The question here is at which strain along [001] under uniaxial stress the density of LaAlO3 (I4/mcm) reaches 6.37 g/cm³, within 0.01 g/cm³. We answer it with PBE calculations in Quantum ESPRESSO. We can run the calculation at 0, +1, +2 and +3 %, and at no other setting.

The search begins at 0 %, with a result of 6.40 g/cm³. The result so far is too high, and stretching a crystal usually lowers its density. On that basis the search continues with +2 %, which returns 6.35 g/cm³. The last two points, joined by a straight line, suggest about +1.2 %. We take the nearest available setting, +1 %, which gives 6.37 g/cm³. The result lies within the tolerance, which completes the search after three runs.